# Which thickness of a film with (11-20) faces brings MgZnO2 (P3m1) to the wanted electron affinity?

We calculate the electron affinity of MgZnO2 (P3m1) with HSE06@PBE in GPAW 26.7.0 at several values of the thickness of a film with (11-20) faces, and stop when it reaches 3.27 eV within 0.01 eV. We relax the crystal structures with PBE before these calculations. We restrict the search to 4.9, 6.6, 8.2 and 9.9 Å, since the setup allows runs at these settings only.

We start at 9.9 Å and get 3.50 eV. At the outermost setting the first run gives a value that is too high. The remaining candidates all lie on one side, and the next run, with 6.6 Å, gives 3.39 eV. The change goes the right way but does not reach the target yet. A run further on, at 4.9 Å, gives 3.27 eV. This is within the tolerance, so the search ends.

The next table summarizes all runs described above, in the order in which we carried them out.

```
thickness (Å),electron affinity (eV)
9.9,3.50
6.6,3.39
4.9,3.27
```